Using PBE in CP2K 2026.2, we look for the share of Si replaced by Sn that brings the lattice parameter a of Si (diamond) to 5.571 Å, within 0.060 Å. Any answer must be taken from the settings that can actually be run, which are 0, 12.5, 62.5, 75 and 100 %.

The first run, at 62.5 %, gives 6.232 Å. The value is too high, but one run alone does not tell us which way to move. A second run at 0 % gives 5.464 Å. On a straight line through the two most recent points, the target would be met at about 9 %. The closest available setting, 12.5 %, gives 5.612 Å. The result lies within the tolerance, which ends the search after three runs.

The runs mentioned on this page are tabulated below in the sequence they were done.

| share replaced (%) | a (Å) |
|---|---|
| 62.5 | 6.232 |
| 0 | 5.464 |
| 12.5 | 5.612 |